Setting the phonon-limited hole mobility at 300 K in the strained plane of TiSiC2 (P-4m2) by means of biaxial strain in the (110) plane

This section looks for the biaxial strain in the (110) plane that gives TiSiC2 (P-4m2) a phonon-limited hole mobility at 300 K in the strained plane of 185 cm²/(V s), within 4 cm²/(V s). All runs use PBEsol in Quantum ESPRESSO 7.5. For the mobility, the bands were fitted to HSE06 in VASP, and the electron–phonon couplings come from a GGA in Quantum ESPRESSO. Calculations are available only at -2.4, -1.6, -0.8 and 0 %.

A first calculation at 0 % yields 208 cm²/(V s). A value that is too high came from the first run. That run used a setting at the end of the range. The remaining candidates all lie on one side. -0.8 % comes next. The result is 185 cm²/(V s). The tolerance is met. The search took two runs in total.